In this protocol the minimum direct gap of 11 crystals that contain sulfur is calculated one crystal after the other with revTPSS in VASP 6.6.1 until one of them reaches 1.15 eV within 0.08 eV.

For every candidate the mean atomic mass is known in advance, and it is given in the table below.

```
candidate          mean atomic mass (u)
CdS (zinc blende)                 72.23
Pb4Se3S (P4/mmm)                 137.22
YScB2S6 (R-3)                     34.78
Zn3TeSeS (Imm2)                   72.46
LaScB2S6 (R-3)                    39.78
Mg3SO2 (P-3m1)                    22.83
MgS (rock salt)                   28.18
Pb4TeSeS2 (C2/m)                 137.44
LiAgB2S4 (I-4)                    33.08
TlReS4 (I4_1/amd)                 86.47
Cd3TeSeS (Imm2)                   95.98
```

Earlier results for crystals that contain sulfur show that those with a higher mean atomic mass mostly have a smaller minimum direct gap, and this guides the choice of the next candidate.

The calculation for LaScB2S6, the first candidate, yields 2.23 eV. This is too high, so the next candidate should have a higher mean atomic mass. We choose TlReS4, whose mean atomic mass is 86.47 u, and obtain 1.14 eV. This lies within the tolerance around the target of 1.15 eV, so this crystal is the one sought, found after two runs.